Among 11 crystals that contain tin, we look for one with a mean nearest-neighbour distance of 2.19 Å, within 0.04 Å. The mean nearest-neighbour distance is calculated for one candidate at a time with PBEsol in CP2K.

We already know the mean atomic mass of all candidates. The table lists it.

| candidate | structure | mean atomic mass (u) |
|---|---|---|
| GeSnO4 | P312 | 42.56 |
| Nb5Ge2SnC2 | R3m | 75.25 |
| SiGeSn2 | R3m | 84.53 |
| CsSnI3 | cubic perovskite | 126.46 |
| TaSn2BiO6 | R-3 | 72.33 |
| GeSn6C | Cm | 99.61 |
| SiSn2 | Imm2 | 88.50 |
| Ge3SnTe4 | Pmmm | 105.88 |
| CaTi2SnO6 | P4mm | 35.05 |
| Li3ZnPt3Sn | Pmm2 | 98.77 |
| Li2AgSn | F-43m | 60.12 |

Earlier results for crystals that contain tin show that those with a higher mean atomic mass mostly have a larger mean nearest-neighbour distance as well. This trend guides the choice among the candidates.

1. First in line is SiSn2, with a result of 2.66 Å.
2. Too high, so we move to a lower mean atomic mass. The choice is TaSn2BiO6, whose mean atomic mass is 72.33 u, and its result is 2.12 Å.
3. Joining the last two results with a straight line points to a mean atomic mass near 74.43 u. The closest remaining candidate is Nb5Ge2SnC2, at 75.25 u, which yields 2.30 Å.

After three runs, the search comes up empty. The results point to a mean atomic mass somewhere between 72.33 u and 75.25 u for the wanted crystal, but no remaining candidate has one there. The nearest was TaSn2BiO6, at 2.12 Å.